Finding the biaxial strain in its plane that gives GeSb2Te3Se (single layer) a chosen film height

In this part I wanted to find out at which biaxial strain in its plane the film height of GeSb2Te3Se (single layer) reaches 11.092 Å, within 0.040 Å. To answer this I ran calculations with PET-OMat-S in UPET. Runs were possible only at -2.4, -1.2, 0, +1.2 and +2.4 %, so I had to choose from these values.

I began with a run at +2.4 %, which gave 10.454 Å.

I began with the extreme setting, but the value it gave was too low. All remaining settings lay on one side of it. With 0 % I obtained 10.921 Å.

A linear estimate from the last two runs put the target at about -0.9 %. I could not use that value exactly, so I ran -1.2 % instead and obtained 11.104 Å.

The result is within the tolerance, which ended the search after three runs.

All of the runs from this section are summarised below in the order they were made.

| strain (%) | height (Å) |
|---|---|
| 2.4 | 10.454 |
| 0 | 10.921 |
| -1.2 | 11.104 |